We seek, among 10 tellurium-doped crystals, a crystal whose substitution energy equals 0.742 eV to within 0.040 eV. Each candidate is computed in turn with rev-vdW-DF2 in VASP. Previously calculated values of the distance to the site's neighbours for all candidates are collected in the table that follows.

| candidate | crystal structure | defect | mean distance to neighbours (Å) |
|---|---|---|---|
| Ga3InS4 | P3m1 | Te-doped, cell of 32 atoms | 2.624 |
| BiSI | Pnma | Te-doped, cell of 24 atoms | 3.138 |
| NbW2SnS8 | P-6m2 | Te-doped, cell of 36 atoms | 2.799 |
| HfS2 | CdI2 type | Te-doped, cell of 27 atoms | 2.863 |
| SnS2 | CdI2 type | Te-doped, cell of 27 atoms | 2.878 |
| WMoSe3S | P3m1 | Te-doped, cell of 24 atoms | 2.714 |
| SbSeI | P2_1/c | Te-doped, cell of 36 atoms | 2.987 |
| InSe | P6_3/mmc | Te-doped, cell of 32 atoms | 3.028 |
| W3MoSe8 | P-6m2 | Te-doped, cell of 36 atoms | 2.721 |
| Ga3InSe4 | P3m1 | Te-doped, cell of 32 atoms | 2.659 |

For tellurium-doped crystals, earlier results show that a larger distance to the site's neighbours mostly goes with a higher substitution energy. This trend guides the choice of the next candidate.

First in line is Te-doped Ga3InSe4, with a substitution energy of 0.515 eV. Since the value is too low, Te-doped W3MoSe8 is tried next, having a larger distance to the site's neighbours of 2.721 Å. It yields 0.850 eV. A straight line through the last two results puts the target at a distance to the site's neighbours of about 2.701 Å. Closest among those left is Te-doped WMoSe3S (2.714 Å), which gives 0.749 eV. Since this agrees with the target of 0.742 eV, the search ends with this crystal.